**Finding the strain along [100] under uniaxial stress at which Nb3Co3Si2GeSn (Pm) reaches a chosen volume per atom**

We want to find the strain along [100] under uniaxial stress at which Nb3Co3Si2GeSn (Pm) has a volume per atom of 15.133 Å³, within 0.007 Å³. The runs are done with PET-OMAD-S, using UPET 0.3.1. It is worth stating the constraint explicitly: the only settings available for runs are -1, 0, +1 and +2 %.

A first run at 0 % yields 15.172 Å³.

The value so far is too high. Since stretching a crystal usually gives it more volume, the next setting should lie on the side this indicates, and so we take -1 %, which gives 15.130 Å³. That meets the tolerance, and we can stop after two runs.